Task: among 11 crystals that contain tin, find one with a band gap of 0.685 eV, within 0.040 eV. I compute one candidate at a time, using G0W0@PBE in VASP 6.6.1. The structures were relaxed beforehand with rev-vdW-DF2. Each candidate with its known mean atomic mass:

```
candidate           mean atomic mass (u)
HfSn2SeS5 (P3m1)                   72.80
SiSnC2 (P-6m2)                     42.70
SnPbO2 (Cmc2_1)                    89.48
Ge2Sn2Te3Se (Pm)                  105.56
Ge3SnS4 (Pm)                       58.10
HgSnS2 (R3m)                       95.86
Sn3Se5S (P3m1)                     87.01
SnSe2 (CdI2 type)                  92.22
Sn4SbAs3Te8S2 (Cm)                105.90
SnSe (wurtzite)                    98.84
PtSn2SeS5 (P3m1)                   74.64
```

For crystals that contain tin, I know from earlier results that the band gap is mostly smaller when the mean atomic mass is higher. I pick candidates accordingly.

1. First candidate: SnPbO2. Result: 1.677 eV.
2. That is above the target. Next is Sn4SbAs3Te8S2, with a higher mean atomic mass of 105.90 u. Result: 0.210 eV.
3. The last two results, joined by a straight line, point to a mean atomic mass of about 100.58 u. I pick SnSe, at 98.84 u, and get 0.886 eV.
4. A straight line through the last two results puts the target at a mean atomic mass of about 100.94 u. Of those left, Ge2Sn2Te3Se comes nearest, at 105.56 u. It gives 0.299 eV.

The search did not find the crystal. I expect its mean atomic mass to be between 98.84 u and 105.56 u, given the results so far and the rule that guided the search. No untried candidate lies in that window. The nearest was SnSe, at 0.886 eV.